# Target electron affinity in films that contain oxygen

The task is to identify which of 12 films that contain oxygen has an electron affinity within 0.100 eV of 5.072 eV, calculating the electron affinity with PBE in VASP for one candidate at a time. Earlier calculations already provide the mean nearest-neighbour distance for each candidate. These values are:

\begin{tabular}{lrrr}
\hline
candidate & crystal structure & film & mean nearest-neighbour distance (Å) \\
\hline
Ba2TiO4(001) & I4/mmm & 20.2 Å & 2.227 \\
MgTaNbO6(100) & P4\_2nm & 7.2 Å & 1.919 \\
Ba2YTaO6(110) & Fm-3m & 9.0 Å & 2.160 \\
MgGaInO4(11-20) & R3m & 6.8 Å & 1.968 \\
HfTiO4(010) & P2\_1/m & 3.6 Å & 1.875 \\
MgSnO2(100) & P4/nmm & 6.2 Å & 2.022 \\
NaSbO3(10-11) & R-3 & 13.5 Å & 2.056 \\
LiNiO2(100) & C2/m & 4.8 Å & 1.846 \\
MgZn2CdO4(010) & Cm & 8.4 Å & 1.978 \\
GaInCu2O4(11-20) & P-3m1 & 6.4 Å & 1.889 \\
TeO3(11-20) & R-3c & 5.1 Å & 1.883 \\
In2O3(0001) & R-3c & 9.8 Å & 2.105 \\
\hline
\end{tabular}

Among films that contain oxygen, a larger mean nearest-neighbour distance has mostly gone with a smaller electron affinity in earlier results, and the search uses this as a guide.

The first candidate is Ba2TiO4(001), with an electron affinity of 1.368 eV. Since the value is below the target, the next candidate has a smaller mean nearest-neighbour distance: MgGaInO4(11-20) at 1.968 Å, giving 4.403 eV. A linear estimate from the last two results points to a mean nearest-neighbour distance near 1.911 Å. The closest remaining candidate is MgTaNbO6(100), at 1.919 Å, with 5.136 eV. This value matches the target of 5.072 eV within the tolerance, so the search ends with this crystal.